Calculations with PBEsol in VASP determine which biaxial strain in the (001) plane brings the mean nearest-neighbour distance of B4PN3 (Cm) to 1.640 Å, within 0.001 Å. For this search, runs are limited to -1.5, -0.75, 0, +0.75 and +1.5 %.

Run 1 is made at 0 %. Result: 1.626 Å. +1.5 % is chosen next because the value so far is too low and stretching a crystal usually moves its atoms apart. It gives 1.640 Å. This is within the tolerance of the target, and the search stops after two runs.